The question is which of 11 films with (010) faces has an ionisation energy of 4.5 eV, within 0.1 eV. The ionisation energy is calculated with PBEsol in VASP, one candidate at a time.

The following values of the mean nearest-neighbour distance were calculated earlier. There is one per candidate.

| candidate | crystal structure | film | mean nearest-neighbour distance (Å) |
|---|---|---|---|
| TiO2(010) | Pbca | 13.8 Å | 1.867 |
| Ga2InSb2P(010) | Imm2 | 8.6 Å | 2.555 |
| Si2GeN4(010) | P2_1/m | 6.0 Å | 1.692 |
| GeSnO4(010) | Cmmm | 13.1 Å | 1.933 |
| AlGa2AsP2(010) | Imm2 | 3.9 Å | 2.309 |
| Sc4AlInN6(010) | C2/m | 9.4 Å | 2.067 |
| MgCd2Te2Se(010) | Cm | 4.5 Å | 2.614 |
| Ba2Bi2Se3O2(010) | C2/m | 8.3 Å | 2.399 |
| TaNbO5(010) | P2_1/m | 3.8 Å | 1.856 |
| YTaO4(010) | P2/c | 16.3 Å | 1.965 |
| LaLuY2O6(010) | Cm | 5.5 Å | 2.153 |

Among films with (010) faces, a larger mean nearest-neighbour distance usually goes with a lower ionisation energy. The search uses this to pick the next candidate.

The search starts with TaNbO5(010). The result is 6.8 eV.

The last result is too high. A larger mean nearest-neighbour distance should help, so AlGa2AsP2(010) (2.309 Å) is calculated. It gives 5.5 eV.

The value is too high. The next crystal, Ga2InSb2P(010), has a larger mean nearest-neighbour distance of 2.555 Å. The result is 4.4 eV.

This crystal meets the target. No further candidates were checked.